You wanted to know what biaxial strain in the (001) plane brings the maximum zone-centre phonon frequency without LO shift of MgO (rock salt) to 411 cm⁻¹, give or take 3 cm⁻¹. I ran PBEsol calculations in Quantum ESPRESSO to find out. The set-up only allows runs at 0, +1, +2 and +3 %, so I can't check any intermediate values.

I started at 0 %, which gave 391 cm⁻¹.

The first run used a setting at one end of the range, and its result was too low. That leaves only the settings on one side, so I tried +1 % next, which gave 413 cm⁻¹. That falls within the tolerance, so no further runs were needed.